## Pressure required for a target volume per atom in LiGeBO4 (I-4)

Question: at which pressure does the volume per atom of LiGeBO4 (I-4) reach 9.467 Å³, within 0.030 Å³? The answer is obtained from PET-OMAD-S calculations in UPET 0.3.1. Calculations are available only at 0, 1.5, 3 and 6 GPa.

An initial calculation at 0 GPa gives 10.031 Å³.
It is known that pressure lowers the volume per atom. As the value so far is too high, the search continued with 1.5 GPa. The result was 9.871 Å³.
A straight line through the last two runs reaches the target at about 5.3 GPa. The nearest available setting is 6 GPa, which gives 9.463 Å³.
This satisfies the tolerance for the target value 9.467 Å³, and the search ends after three runs.